To find the pressure that gives TiNiSi4 (F222) a lattice parameter b of 7.88 Å (within 0.02 Å), we ran a series of PET-OMat-S calculations in UPET. Only the settings 0, 5, 10 and 20 GPa can be used here, so any value in between has to be judged from these runs.

We start at 0 GPa. This gives 7.99 Å. The current value is too high, and pressure usually shortens the lattice parameters. This points to 5 GPa as the next setting. The run gives 7.89 Å. This is acceptably close to the target of 7.88 Å, so the search is complete.